Finding the thickness of a hydrogen-capped film with (110) faces that gives SiGe (zinc blende) a set band gap

At which thickness of a hydrogen-capped film with (110) faces does the band gap of SiGe (zinc blende) come to 0.655 eV, within 0.040 eV? We find out with PBEsol in GPAW 26.7.0. We can run the calculation only at 3.9, 9.8, 15.7 and 21.5 Å.

The search starts at 9.8 Å, with a result of 0.979 eV. The value is too high. One run does not show which way to go, so we try 21.5 Å. It gives 0.666 eV. This meets the target of 0.655 eV. The search ends.